### Which biaxial strain in the (001) plane gives Hf2Ti2VN5 (C2/m) the volume per atom we want

The question is at which biaxial strain in the (001) plane the volume per atom of Hf2Ti2VN5 (C2/m) reaches 10.170 Å³, within 0.020 Å³. I answered it with r2SCAN calculations in VASP. The runs are limited to -1, 0, +1 and +2 %.

Starting at 0 %, I got 10.306 Å³. Right now the value is too high. Since stretching a crystal usually gives it more volume, I moved to -1 %. The value there is 10.171 Å³. That is within the tolerance, so the search stops here.